**Finding the shear strain between [001] and [100] that gives Sc2AlN3 (Immm) the mean nearest-neighbour distance we want**

Our task is to find the shear strain between [001] and [100] at which Sc2AlN3 (Immm) has a mean nearest-neighbour distance of 2.05 Å, within 0.01 Å. We shall do this by running PBEsol calculations in VASP 6.6.1. Each calculation has to use one of the settings listed here: 0, +2.25, +4.5 and +6.75 %.

The first run, at 0 %, gives 2.13 Å. Our first run sat at one end of the range of settings, and the value it gave was too high. The only way forward is towards the other end, so we try +2.25 % next and obtain 2.10 Å. Using a linear estimate based on the last two runs, the target should lie at about +6.0 %. We try +6.75 %, the nearest available setting, which gives 2.05 Å. The result is close enough to the target value of 2.05 Å, so no further runs are needed.